At what shear strain between [001] and [110] does the band gap of Si (diamond) reach 1.27 eV, to within 0.01 eV? Calculations with SCC-DFTB in DFTB+ 25.1 answer the question. The choice is limited, as the calculations can be carried out only at 0, +1.5, +3 and +4.5 %.

We begin at +4.5 %, which yields 1.00 eV.

The search began at an extreme setting, and the result came out too low. That leaves settings on one side only. Trying +3 % next gives 1.11 eV.

The linear estimate from the two latest runs is about +0.8 %. Running at +1.5 %, the nearest possible setting, gives 1.21 eV.

Drawing a straight line through the two most recent results puts the target near +0.6 %. We run at 0 %, the closest setting on offer, and get 1.27 eV.

This falls within the tolerance of the target, and the search ends after four runs.